### Locating a required longitudinal speed of sound among crystals that contain boron

This search aims to identify, among 11 crystals that contain boron, one whose longitudinal speed of sound equals 6.56 km/s within 0.20 km/s. The longitudinal speed of sound of each candidate is computed individually with PET-OMAD-S in UPET.

Values of the volume per atom from earlier calculations are available for all candidates and are collected below.

```json
[
  {"candidate": "In2B3N5", "structure": "Imm2", "volume per atom (Å³)": 8.9},
  {"candidate": "Sc3AlBN5", "structure": "Cm", "volume per atom (Å³)": 10.3},
  {"candidate": "GaB2N3", "structure": "Imm2", "volume per atom (Å³)": 7.4},
  {"candidate": "AlIn4BAs6", "structure": "P3m1", "volume per atom (Å³)": 24.9},
  {"candidate": "MoB", "structure": "I4_1/amd", "volume per atom (Å³)": 10.2},
  {"candidate": "AlGaBN3", "structure": "P3m1", "volume per atom (Å³)": 9.3},
  {"candidate": "Al2GaInB2Sb6", "structure": "C2", "volume per atom (Å³)": 25.7},
  {"candidate": "ScB2C2", "structure": "P4/mbm", "volume per atom (Å³)": 8.9},
  {"candidate": "ScBO3", "structure": "R-3c", "volume per atom (Å³)": 9.9},
  {"candidate": "Ga7BP8", "structure": "Pm", "volume per atom (Å³)": 18.8},
  {"candidate": "Lu2ZrB6", "structure": "R-3m", "volume per atom (Å³)": 10.4}
]
```

For crystals that contain boron, the longitudinal speed of sound is mostly lower where the volume per atom is larger, according to earlier results. This relation informs the selection.

1. The first calculation concerns GaB2N3. Its longitudinal speed of sound comes out at 10.87 km/s.
2. To bring the result down, a candidate with a larger volume per atom is needed. The next calculation is for Ga7BP8, with a volume per atom of 18.8 Å³, and gives 6.18 km/s.
3. Since the value falls short of the target, the next candidate should have a smaller volume per atom. The calculation for Lu2ZrB6, whose volume per atom is 10.4 Å³, gives 6.64 km/s.

This lies within the tolerance, and the crystal is accordingly the one being looked for.